### Which of the crystals that contain aluminium has the density we are after

To find which of 11 crystals that contain aluminium reaches a density of 4.79 g/cm³ (within 0.20 g/cm³), I calculated candidates one after the other using PET-OMat-S in UPET 0.3.1.

Below is the mean atomic mass of each candidate, which was known beforehand.

| candidate | structure | mean atomic mass (u) |
|---|---|---|
| TiAl2Pt | Pmc2_1 | 74 |
| Al7Sb3AsP3 | P1 | 52 |
| YAl2Ge2 | P-3m1 | 58 |
| Al2NiRu | Heusler | 53 |
| Sc2Al2GaInN6 | Cm | 34 |
| Al4SiC2 | R3m | 23 |
| Al2Ga2PN3 | I-42m | 33 |
| Sc2AlP3 | P-6m2 | 35 |
| HfNbAl3C4 | P-6m2 | 44 |
| Al3NiPtMo | Amm2 | 72 |
| Al2In3As2P3 | R3m | 64 |

For crystals that contain aluminium, previous results suggest that the mean atomic mass and the density mostly rise together. Candidates with a higher mean atomic mass should therefore have a higher density, and I chose on that basis.

Starting with Al3NiPtMo, I got a density of 8.49 g/cm³.

Too high, so I picked Sc2AlP3, whose mean atomic mass of 35 u is lower. Its result was 3.18 g/cm³.

Drawing a straight line through the last two points suggests a mean atomic mass of roughly 46 u. The closest remaining candidate is HfNbAl3C4, at 44 u, which gave 6.37 g/cm³.

Unfortunately, the search ended without finding it. What the results and the search rule point to is a mean atomic mass between 35 u and 44 u, and there is no untested candidate left in that range. The closest value was that of HfNbAl3C4, at 6.37 g/cm³.